The question here is at which biaxial strain in the (0001) plane the minimum direct gap of GaBP2 (R3m) reaches 1.14 eV, within 0.01 eV. I answered it with PBE calculations in VASP. The set of possible settings is -1.6, -0.8, 0, +0.8 and +1.6 %, and no others can be run.

I started at +1.6 %. This gives 1.02 eV. The first result, taken at the outermost setting, was under the target. The search can only move one way from there, so 0 % followed, giving 1.16 eV. The target lies between the results at 0 % and +1.6 %. So the next run is at +0.8 %, between them. It gives 1.09 eV. Between 0 % and +0.8 % there is no further setting. The target of 1.14 eV lies between their two results. Still, both are outside the tolerance. Of the two, 0 % comes closest with 1.16 eV. A linear estimate gives about +0.23 % for the target.